### Screening crystals that contain aluminium for a target minimum direct gap

Among 10 crystals that contain aluminium, one with a minimum direct gap of 0.9 eV ± 0.2 eV is sought. Each candidate is calculated in turn, using HSE06@PBE in GPAW 26.7.0. The crystal structures were relaxed beforehand with r2SCAN.

Candidates, with mean atomic mass as already known:

| candidate | mean atomic mass (u) |
|---|---|
| AlInO3 (R3c) | 37.96 |
| Al4As3P (Amm2) | 45.46 |
| CaZrAl2O6 (P4/mmm) | 28.13 |
| La2LuAl3O9 (Cmmm) | 45.18 |
| AlGaInAs3 (P6_3mc) | 72.72 |
| Al3In2As4P (Cm) | 64.12 |
| Al2GaB3N6 (P31m) | 20.01 |
| Hf2NbAlO8 (I-4) | 50.41 |
| AlGaInP3 (P3m1) | 50.74 |
| Al2In2SbAs3 (Pm) | 78.77 |

Guide for the choice: in earlier results on crystals that contain aluminium, those with a higher mean atomic mass mostly had a smaller minimum direct gap. AlInO3 is calculated first: 4.0 eV. Above target. AlGaInAs3, whose mean atomic mass is higher at 72.72 u, gives 0.8 eV. This crystal is the one sought. Search complete.